We want the transverse strain of Si4Ge5Sn (I-4) to be −0.28 %, give or take 0.03 %. The setting we change is the strain along [001] under uniaxial stress. Each run is a PBEsol calculation in GPAW 26.7.0. Only a fixed set of settings can be run: -1, -0.5, +0.5 and +1 %.

First run: at +0.5 %, we get −0.14 %. With the value too high, we look to what we know: a crystal that is stretched in one direction usually shrinks across it. This points to +1 %, which gives −0.28 %. That is within the tolerance, so the search stops here.